The question here is at which biaxial strain in the (0001) plane the in-plane stress of Ag (hcp) reaches -2.76 GPa, within 0.30 GPa. We answer it with PBE calculations in CP2K 2026.2. Calculations are possible at -1.5, -0.75, +0.75 and +1.5 %, and at no other settings.

The first run, at +0.75 %, gives 1.19 GPa. The current result is too high. It is known that more stretching needs more tensile stress, so the search continues with -1.5 %. This gives -2.78 GPa. That is close enough to -2.76 GPa, and the search ends after two runs.